Adjusting the biaxial strain in the (001) plane to bring TiZn (CsCl type) to a target volume per atom

At what biaxial strain in the (001) plane does the volume per atom of TiZn (CsCl type) reach 14.920 Å³, within 0.020 Å³? To be settled by PBEsol calculations in GPAW. Possible settings for the runs: -1.6, -0.8, 0, +0.8 and +1.6 % only.

At +0.8 % the result is 14.956 Å³.

0 % next, because the value is too high and stretching a crystal usually gives it more volume. Result: 14.873 Å³. The target of 14.920 Å³ lies between the results of the neighbouring settings 0 % and +0.8 %. Both fall outside tolerance, so the search stops here. +0.8 % is the nearer, at 14.956 Å³. A straight line between them meets the target at roughly +0.45 %.